Exercise: which of 12 crystals of two elements has a minimum optical phonon frequency of 128.51 cm⁻¹, within 5.00 cm⁻¹? The minimum optical phonon frequency is calculated with PBEsol in the unnamed code, one candidate at a time. Start with what is known. Earlier calculations give the following volumes per atom for the candidates.

```
candidate     structure  volume per atom (Å³)
Ni2O3              R-3c                   8.7
Si2Ge              P3m1                  20.8
PtSb          NiAs type                  20.6
Ge7Sn              P3m1                  24.2
Hf2Ag            I4/mmm                  19.9
SnO2             rutile                  12.2
SrSi2         CdI2 type                  22.7
Ti2N              P-31m                  11.9
In2Ag      antifluorite                  23.6
PaBr4          I4_1/amd                  30.4
LuIn3        Cu3Au type                  23.1
AgMo3        Cu3Au type                  15.4
```

To choose, we look at earlier results for crystals of two elements. There, a lower minimum optical phonon frequency mostly goes with a larger volume per atom.

For SnO2, the first candidate, we get 103.53 cm⁻¹.

The value is below the target. The next candidate should have a smaller volume per atom. We take Ni2O3, whose volume per atom is 8.7 Å³. The result is 233.52 cm⁻¹.

The last two results define a straight line. On it, the target falls at a volume per atom of about 11.5 Å³. Ti2N comes closest, with 11.9 Å³, and gives 174.69 cm⁻¹.

Summary of the search. Lower bound on the volume per atom: 11.9 Å³. Upper bound: 12.2 Å³. Both bounds follow from the results so far and the search rule. Untried candidates in this range: none. Closest result: SnO2, with 103.53 cm⁻¹.